This section searches 12 crystals of four elements for one with a bulk modulus of 159.50 GPa to within 7.00 GPa, calculating the bulk modulus of each candidate in turn with PBE in the unnamed code. Table: formation energy of the candidates, from earlier calculations.

```
candidate   structure  formation energy (eV/atom)
Na2CaIN        P4/mmm                     -0.6148
Cr3AlCd2S8       R-3m                     -0.7866
GaAuGeSe4         I-4                     -0.3194
MgGeSn2O6          R3                     -1.6289
Nb4PC2S         P-6m2                     -0.8546
HfTiSi2O8       I-4m2                     -2.9345
Y2ScBN4        I4/mmm                     -0.6346
KSn2BiO6        Fm-3m                     -1.3312
Sc4AlInN6        C2/m                     -1.3329
GaInHgTe4         I-4                     -0.2993
Li4CuAgSb2        R3m                     -0.4395
Al2Ga2As3P       Fmm2                     -0.4429
```

Trend for crystals of four elements from earlier results: higher formation energy, mostly lower bulk modulus. The search follows this trend.

Nb4PC2S is taken first. Result: 207.16 GPa.

Above target, so the next choice is GaInHgTe4, with a higher formation energy of -0.2993 eV/atom. It yields 22.33 GPa.

A straight line through the previous two results gives a formation energy of about -0.7114 eV/atom for the target. Next is Cr3AlCd2S8 (-0.7866 eV/atom), the nearest remaining, with 81.33 GPa.

Search ended without a match. From the results obtained and the search rule, the wanted crystal should have a formation energy between -0.8546 eV/atom and -0.7866 eV/atom. No untried candidate falls in this interval. Closest result: Nb4PC2S, with 207.16 GPa.